The question addressed here is at which pressure the density of Na2S (antifluorite) reaches 2.050 g/cm³, within 0.010 g/cm³, and calculations with Quantum ESPRESSO at the PBEsol level are used to answer it. In practice this question can only be addressed at 0, 1.5, 3 and 6 GPa, since these are the only settings at which runs are possible.

The first run, at 0 GPa, gives 1.879 g/cm³. The result so far was too low, and since pressure raises the density, the next run used 1.5 GPa, which gave 1.968 g/cm³. Drawing a straight line through the last two points suggests roughly 2.9 GPa, so the run is made at the nearest setting, 3 GPa, which yields 2.045 g/cm³. As this result falls within the tolerance around the target of 2.050 g/cm³, the search stopped at this point.

Taken together, these calculations are summarized below in the order in which they were made.

```
pressure (GPa)  density (g/cm³)
0                         1.879
1.5                       1.968
3                         2.045
```